Our question concerns TiSi2C3 (P3m1): for which strain along [0001] under uniaxial stress is its mean nearest-neighbour distance equal to 1.9361 Å, within a tolerance of 0.0008 Å? We answer it by calculation, using UPET with PET-OMat-S. In the present case, a calculation can be run at 0, +1, +2 and +3 % only.

Our starting point is +3 %, which gives 1.9394 Å. The value so far is too high. We know that stretching a crystal usually moves its atoms apart, so the next setting to try is +1 %. It gives 1.9308 Å. A linear estimate from the last two runs places the target near +2.2 %. The closest setting we can use is +2 %, and there the result is 1.9360 Å. This is within the tolerance of the target, so the search ends here after three runs.

All of the calculations described above are gathered below, listed in the order in which they were made.

<table>
<tr><th>strain (%)</th><th>mean nearest-neighbour distance (Å)</th></tr>
<tr><td>3</td><td>1.9394</td></tr>
<tr><td>1</td><td>1.9308</td></tr>
<tr><td>2</td><td>1.9360</td></tr>
</table>